### A target formation energy among crystals of space group Pnma that contain phosphorus

The task is to find a crystal with a formation energy of -1.0839 eV/atom, within 0.0700 eV/atom, among 13 crystals of space group Pnma that contain phosphorus. Each candidate is calculated separately with PBEsol in VASP.

For each candidate, the mean nearest-neighbour distance is already known from previous calculations. The table below shows these values.

<table>
<tr><th>candidate</th><th>mean nearest-neighbour distance (Å)</th></tr>
<tr><td>LiZnPO4</td><td>1.70</td></tr>
<tr><td>CuPSe</td><td>2.23</td></tr>
<tr><td>CoWP</td><td>2.24</td></tr>
<tr><td>Rh2P</td><td>2.29</td></tr>
<tr><td>LiMnPO4</td><td>1.71</td></tr>
<tr><td>Co2P</td><td>2.16</td></tr>
<tr><td>Fe2P</td><td>2.17</td></tr>
<tr><td>FePO4</td><td>1.60</td></tr>
<tr><td>CrP</td><td>2.28</td></tr>
<tr><td>ZrP2</td><td>2.58</td></tr>
<tr><td>GaPO4</td><td>1.60</td></tr>
<tr><td>Pd3P</td><td>2.32</td></tr>
<tr><td>Cs2PO3F</td><td>1.98</td></tr>
</table>

For crystals of space group Pnma that contain phosphorus, previous results link the two properties. A larger mean nearest-neighbour distance usually comes with a higher formation energy. This guides the choice.

The search starts with FePO4. The result is -1.8404 eV/atom.

This is too low, so a crystal with a larger mean nearest-neighbour distance comes next. It is Cs2PO3F, with a mean nearest-neighbour distance of 1.98 Å, and it gives -2.4821 eV/atom.

For Cs2PO3F, the value moved the wrong way. So the mean nearest-neighbour distance does not decide the matter alone. The search proceeds. Since the value is too low, the next candidate should have a larger mean nearest-neighbour distance. For ZrP2 (2.58 Å), the result is -1.0942 eV/atom.

This value is close enough to the target of -1.0839 eV/atom. The search among the crystals ends here.